The aim is to find the thickness of a film with (11-20) faces at which the surface energy of InAlN2 (P3m1) reaches 1.320 J/m², within 0.004 J/m². This is determined by calculations with PBE in GPAW. The set of admissible settings is restricted to 5, 6.7, 8.3 and 10 Å.

Starting at 10 Å, the value obtained is 1.287 J/m². With the first run placed at the limit of the range and its value below the target, the choice of direction is fixed. The workflow proceeds to 8.3 Å, for which the result is 1.321 J/m². The deviation from 1.320 J/m² is within the tolerance. The search is therefore complete after two runs.